# Searching among films with (10-10) faces for a chosen electron affinity

Among 13 films with (10-10) faces, I looked for one with an electron affinity of 3.4 eV within 0.1 eV, calculating the electron affinity with HSE06 in VASP for one candidate at a time. The structures used here had been relaxed with PBEsol in advance.

From earlier calculations, I compiled the band gap of all candidates, as listed below.

```
candidate	crystal structure	film	band gap (eV)
ZnSe(10-10)	–	10 Å, Se at the surface	2.8
SiGe3(10-10)	P6_3mc	13.7 Å, H-capped	1.3
Cd3Se2S(10-10)	–	11 Å, S at the surface	2.2
SiGe5C6(10-10)	P31m	4.8 Å	0.6
SnPb2Te2Se(10-10)	P-3m1	11.5 Å	0.7
GaSb(10-10)	wurtzite	14.9 Å	1.0
Pb6SeS5(10-10)	P-3m1	10.9 Å	1.3
ZnTe(10-10)	–	11 Å, Te at the surface	2.6
SnC(10-10)	wurtzite	12.3 Å, H-capped	2.6
HgS(10-10)	P3_221	8.3 Å	2.0
Sn3Te2Se(10-10)	P-3m1	15.1 Å	0.3
Ge3Sn(10-10)	P-3m1	10.8 Å, H-capped	1.0
InP(10-10)	wurtzite	3.6 Å	2.5
```

For films with (10-10) faces, previous results indicate that the electron affinity is mostly smaller when the band gap is larger. This guided my selection. The first candidate was Sn3Te2Se(10-10), for which I obtained an electron affinity of 4.1 eV. The result lies above the target, which calls for a larger band gap. I took SiGe3(10-10), at 1.3 eV, and its calculation gave 3.4 eV. With this result inside the tolerance, I identified this crystal as the one sought.